Which of 9 yttrium-doped crystals that contain oxygen has a change in volume per atom of 2.564 %, to within 0.200 %? We calculate the change in volume per atom with PBEsol in GPAW, one candidate at a time. Earlier calculations give the following values of distance to the site's neighbours for the candidates.

| candidate | crystal structure | defect | mean distance to neighbours (Å) |
|---|---|---|---|
| La2O3 | P-3m1 | Y-doped, cell of 30 atoms | 2.4103 |
| Zr3GeO8 | I-42m | Y-doped, cell of 24 atoms | 2.3033 |
| La2SO2 | P-3m1 | Y-doped, cell of 30 atoms | 2.2742 |
| Zr3HfO8 | Pmm2 | Y-doped, cell of 24 atoms | 2.2383 |
| ZnCdO2 | P3m1 | Y-doped, cell of 36 atoms | 2.1491 |
| Ba2H3NO6 | P-62m | Y-doped, cell of 24 atoms | 2.5852 |
| LaCO | C2/m | Y-doped, cell of 24 atoms | 2.2904 |
| LaCuO2 | R-3m | Y-doped, cell of 32 atoms | 2.3014 |
| ZrO2 | Ccce | Y-doped, +2% biaxial strain in the (110) plane, cell of 24 atoms | 2.2696 |

We choose with a rule drawn from earlier results for yttrium-doped crystals that contain oxygen: a larger distance to the site's neighbours mostly means a smaller change in volume per atom.

For the first candidate, Y-doped LaCuO2, the calculation gives -1.957 %. The result lies below the target. We therefore move to Y-doped ZnCdO2, with a smaller distance to the site's neighbours of 2.1491 Å, and obtain 2.542 %. This is the crystal we were looking for, and the search ends here.